Finding the biaxial strain in the (111) plane that gives NbC (rock salt) a target density

The goal is a density of 7.985 g/cm³, within 0.010 g/cm³, for NbC (rock salt), and the setting we vary is the biaxial strain in the (111) plane. All runs use PBEsol in the unnamed code. Only the settings -0.8, 0, +0.8 and +1.6 % are available for runs, so the search is limited to these.

The search begins at 0 %, where the value is 7.909 g/cm³. Our current value is too low. Physics points the way here: stretching a crystal usually lowers its density. Following that, we moved to −0.8 % and obtained 7.991 g/cm³.

With that, the result sits within the tolerance of the target, and the search closes after two runs. An interpolation between the runs places the exact value of 7.985 g/cm³ at about −0.741 %.